**Among crystals that contain scandium, a crystal with the wanted formation energy**

One candidate at a time, MACE-MPA-0 calculations in MACE give the formation energy of 10 crystals that contain scandium, with the aim of reaching -3.3377 eV/atom within 0.1000 eV/atom.

The following table lists the mean nearest-neighbour distance of each candidate, taken from earlier calculations.

```
candidate           mean nearest-neighbour distance (Å)
YSc2N3 (Cmcm)                                      2.26
ScSbTe2Se (Imm2)                                   2.92
YScAl2N4 (P1)                                      2.06
Sc3AlGaN5 (R3m)                                    2.17
ScBi3S2O4 (Amm2)                                   2.37
La2ScAlO6 (P4/mmm)                                 2.09
ScAlO3 (C2/c)                                      1.92
Sc4ZnCdO8 (R3m)                                    2.05
NaScZr2O6 (P4/mmm)                                 2.20
Sc2AlGa3N6 (Pm)                                    2.12
```

Among crystals that contain scandium, a larger mean nearest-neighbour distance has mostly gone with a higher formation energy in earlier results, and the search uses this as a guide.

Sc4ZnCdO8 is calculated first. Its formation energy is -2.9262 eV/atom. The result lies above the target. The next candidate therefore has a smaller mean nearest-neighbour distance: ScAlO3, at 1.92 Å, which gives -3.3243 eV/atom. This is the crystal sought, since its result meets the target of -3.3377 eV/atom.